Calculations with PBEsol in VASP 6.6.1 are used to find the strain along [001] under uniaxial stress at which MgGeO3 (Pnma) has a density of 5.155 g/cm³, within 0.008 g/cm³. Only the settings -3, -1.5, 0, +1.5 and +3 % are supported for runs.

A first calculation at 0 % gives 5.202 g/cm³. It is known that stretching a crystal usually lowers its density. As the value so far is too high, +3 % is the appropriate next setting. It yields 5.118 g/cm³. The linear estimate from the last two runs is about +1.7 %. The run at +1.5 %, the closest available setting, gives 5.160 g/cm³. This is within the tolerance of the target, and the search ends after three runs.

All runs from the steps above are collected in the following table in chronological order.

\begin{tabular}{lr}
\hline
strain (\%) & density (g/cm³) \\
\hline
0 & 5.202 \\
3 & 5.118 \\
1.5 & 5.160 \\
\hline
\end{tabular}